Search for ZnO (wurtzite): at what pressure is the maximum zone-centre phonon frequency without LO shift equal to 522 cm⁻¹, within 5 cm⁻¹? Each run is a PBE calculation in VASP. Runs are available only at 0, 5, 10 and 20 GPa.

At 0 GPa, the first run gives 511 cm⁻¹. The first run sat at an extreme setting and came out too low. That leaves settings on one side only. 10 GPa is next. It gives 558 cm⁻¹. The runs at 0 GPa and 10 GPa are on either side of the target. The next one is at 5 GPa and gives 536 cm⁻¹. Neither 0 GPa nor 5 GPa gives a result within the tolerance, though 522 cm⁻¹ lies between the two. The best available is 0 GPa, which gives 511 cm⁻¹. Interpolating linearly gives about 2.2 GPa for the target.